SnS2 (CdI2 type): pressure required for a target minimum direct gap

The question is at which pressure the minimum direct gap of SnS2 (CdI2 type) reaches 2.59 eV, within 0.01 eV. Calculations with HSE06 in VASP 6.6.1 answer it. All structures used here had previously been relaxed with PBE+D3(BJ). Runs could be performed at 0, 0.5, 1 and 1.5 GPa and at no other settings.

The search starts at 0 GPa, which gives 2.68 eV.

The first run, at the extreme end of the available settings, gives a value above the target, so only the settings on one side remain. The next is 0.5 GPa, which gives 2.63 eV.

A linear estimate from the last two runs puts the target near 0.90 GPa. The closest setting available is 1 GPa, which gives 2.59 eV.

This falls within the tolerance, which concludes the search.